The mean nearest-neighbour distance across crystals that contain zinc and the search for a chosen value

Which of 10 crystals that contain zinc reaches a mean nearest-neighbour distance of 2.64 Å, within 0.03 Å? To answer this, the mean nearest-neighbour distance is calculated with r2SCAN+rVV10 in the unnamed plane-wave code, one candidate after another.

For all candidates the mean atomic mass is known in advance, as the following table shows.

| candidate | mean atomic mass (u) |
|---|---|
| ZnPbTe2 (P3m1) | 131.9 |
| ZnO (P4_2/mnm) | 40.7 |
| ZnBe3TeSe2S (Cm) | 51.3 |
| Zn5CdSe6 (P3m1) | 76.1 |
| ZnSnS2 (Pm) | 62.1 |
| CaZnO2 (P3m1) | 34.4 |
| Mg3ZnO4 (Cmmm) | 25.3 |
| Zn2TeSe (P3m1) | 84.3 |
| ZnSnPbSe4 (I-4) | 101.0 |
| TiZn2SnO6 (R3) | 39.3 |

The choice of candidates is guided by earlier results for crystals that contain zinc, in which the mean nearest-neighbour distance is mostly larger where the mean atomic mass is higher.

The search begins with ZnSnS2, whose mean nearest-neighbour distance comes out as 2.35 Å. Since this is too low, a crystal with a higher mean atomic mass is taken next: Zn2TeSe, with a mean atomic mass of 84.3 u, which gives 2.49 Å. From a straight line through the last two results, the target should correspond to a mean atomic mass of roughly 108.1 u, and the nearest remaining candidate, ZnSnPbSe4 with 101.0 u, gives 2.56 Å. A straight line through the last two results puts the target at a mean atomic mass of about 120.1 u. Among the remaining candidates, ZnPbTe2 comes nearest, with 131.9 u, and it gives 2.75 Å. After four runs, the search ends without a match. Taken together with the rule that guided the selection, the results so far place the wanted crystal at a mean atomic mass between 101.0 u and 131.9 u, yet none of the candidates still untried falls within that interval. The closest result obtained was that of ZnSnPbSe4, at 2.56 Å.